We searched 14 crystals that contain oxygen for a refractive index of 2.382 within 0.020, running LDA+U in the unnamed code on one candidate at a time.

The table below lists the band gap of each candidate from earlier calculations.

<table>
<tr><th>candidate</th><th>band gap (eV)</th></tr>
<tr><td>Sr4TiSnO8 (C2/m)</td><td>3.6</td></tr>
<tr><td>SrTiO3 (cubic perovskite)</td><td>2.3</td></tr>
<tr><td>SrMgTi2O6 (Fm-3m)</td><td>2.0</td></tr>
<tr><td>Sr2TiO4 (I4/mmm)</td><td>2.4</td></tr>
<tr><td>YCuO2 (P6_3/mmc)</td><td>3.5</td></tr>
<tr><td>MgTiO3 (cubic perovskite)</td><td>1.6</td></tr>
<tr><td>La2MgSiO6 (R-3)</td><td>3.9</td></tr>
<tr><td>LiYO2 (P6_3/mmc)</td><td>3.4</td></tr>
<tr><td>YAgO2 (P6_3/mmc)</td><td>2.7</td></tr>
<tr><td>Sr2SnO4 (Cmce)</td><td>3.2</td></tr>
<tr><td>La2MgTiO6 (R-3)</td><td>3.6</td></tr>
<tr><td>La2MgHfO6 (R-3)</td><td>4.3</td></tr>
<tr><td>La2MgGeO6 (R-3)</td><td>4.4</td></tr>
<tr><td>YAuO2 (P6_3/mmc)</td><td>2.5</td></tr>
</table>

Earlier results for crystals that contain oxygen showed that those with a larger band gap mostly had a lower refractive index, and this guided the choice. For the first candidate, Sr4TiSnO8, the refractive index came out as 2.076. This was too low, so the next candidate had a smaller band gap: SrMgTi2O6, at 2.0 eV. It gave 2.399. It met the target of 2.382, so no further crystals were examined.